Finding the strain along [001] under uniaxial stress that gives CdSnSe2 (P4/mmm) a chosen volume per atom

This search looks for the strain along [001] under uniaxial stress that gives CdSnSe2 (P4/mmm) a volume per atom of 24.75 Å³, to within 0.04 Å³. Each run is an MS2 calculation in VASP 6.6.1. Calculations are available only at -2.4, -1.2, 0, +1.2 and +2.4 %.

At 0 %, the first result is 24.46 Å³. The last result was too low. In general, stretching a crystal usually gives it more volume. This led to +1.2 % as the next setting, with a result of 24.66 Å³. The last run came closer without reaching the target. The search continues to +2.4 %. This yields 24.86 Å³. Neither +1.2 % nor +2.4 % gives a result within the tolerance, although the target of 24.75 Å³ lies between them. They are neighbouring settings. The closer value, 24.66 Å³, belongs to +1.2 %. A straight line between the two results reaches the target at about +1.7 %.

A full list of the runs follows. The table keeps the order in which they were made.

```
strain (%)  volume per atom (Å³)
0                          24.46
1.2                        24.66
2.4                        24.86
```